Screening films that contain cadmium for a given ionisation energy

The question is which of 15 films that contain cadmium has an ionisation energy within 0.10 eV of 5.59 eV. HSEsol calculations in VASP are done for one candidate at a time. The crystal structures had been relaxed with PBEsol before these calculations. From earlier calculations, the band gap of each candidate is known. The values are given in the following table.

| candidate | crystal structure | film | band gap (eV) |
|---|---|---|---|
| SrCdF4(11-20) | R-3m | 7.9 Å | 6.04 |
| Cd2HgTe2Se(11-20) | P3m1 | 6.7 Å | 1.94 |
| Cd2HgSeS2(11-20) | P3m1 | 6.3 Å | 2.23 |
| Cd3TeSe2(11-20) | P3m1 | 4.4 Å | 2.73 |
| V2CdO6(010) | C2/m | 7.1 Å | 3.60 |
| CdHgSeS(11-20) | R3m | 8.5 Å | 1.82 |
| Cd2Ge2BiAs3(110) | – | 8 Å, Bi at the surface | 0.85 |
| CdPbTeSe(11-20) | P3m1 | 6.9 Å | 2.17 |
| CdHgTeSe(11-20) | P3m1 | 8.9 Å | 1.71 |
| Zn3CdO4(11-20) | P3m1 | 6.6 Å | 2.57 |
| ZnCdHgTe3(11-20) | P3m1 | 6.7 Å | 2.00 |
| CdO(11-20) | wurtzite | 3.6 Å | 2.53 |
| Cd3Hg2Ge5N10(11-20) | – | 8 Å, Hg at the surface | 0.92 |
| CdHg2Te3(11-20) | P3m1 | 9.2 Å | 1.45 |
| CdGeAs2(110) | – | 8 Å, As at the surface | 1.14 |

Among films that contain cadmium, a larger band gap has mostly gone together with a higher ionisation energy in earlier results, and the choice was made accordingly. The first candidate is CdGeAs2(110), with an ionisation energy of 5.42 eV. Since the value is too low, the next candidate should have a larger band gap. CdHg2Te3(11-20) (1.45 eV) is chosen and gives 5.53 eV. Since the result agrees with 5.59 eV, this crystal is the one that was looked for.